### Finding a crystal with a chosen defect formation energy among hafnium vacancies

PBEsol calculations in Quantum ESPRESSO 7.5, one candidate at a time, are used to find which of 8 hafnium vacancies has a defect formation energy of 5.745 eV to within 0.600 eV. From earlier calculations, the outward shift of the neighbours of each candidate is known:

```
candidate  crystal structure                                      defect  mean outward shift of neighbours (Å)
CaHfCd6               P4/mmm                Hf vacancy, cell of 31 atoms                                −0.040
ZrHf9                  P-6m2  Hf vacancy (site 5 of 5), cell of 39 atoms                                −0.034
HfZn2            cubic Laves                Hf vacancy, cell of 23 atoms                                −0.022
HfAu2                 I4/mmm                Hf vacancy, cell of 26 atoms                                −0.025
Hf3InN4                Pm-3m                Hf vacancy, cell of 31 atoms                                 0.089
Hf2TiN3                P-3m1                Hf vacancy, cell of 23 atoms                                 0.073
Ba2ZrHfO6              Fm-3m                Hf vacancy, cell of 39 atoms                                 0.093
Zr3HfO8                P-4m2                Hf vacancy, cell of 47 atoms                                 0.086
```

Earlier results for hafnium vacancies show that those with a larger outward shift of the neighbours mostly have a higher defect formation energy. This guides the choice of the next candidate. First candidate: the Hf vacancy in Ba2ZrHfO6, defect formation energy 17.203 eV. The result is too high. Moving to a smaller outward shift of the neighbours, the Hf vacancy in HfZn2 at −0.022 Å gives 0.986 eV. Too low, so a crystal with a larger outward shift of the neighbours is next: the Hf vacancy in Zr3HfO8 (outward shift of the neighbours 0.086 Å). It gives 16.861 eV. To bring the value down, the Hf vacancy in Hf2TiN3 is chosen for its smaller outward shift of the neighbours (0.073 Å). Result: 2.837 eV. The search ended without a match. Based on the results so far and the search rule, the wanted crystal should have an outward shift of the neighbours between 0.073 Å and 0.086 Å, but none of the untried candidates falls in that range. The closest result was that of the Hf vacancy in Hf2TiN3, at 2.837 eV.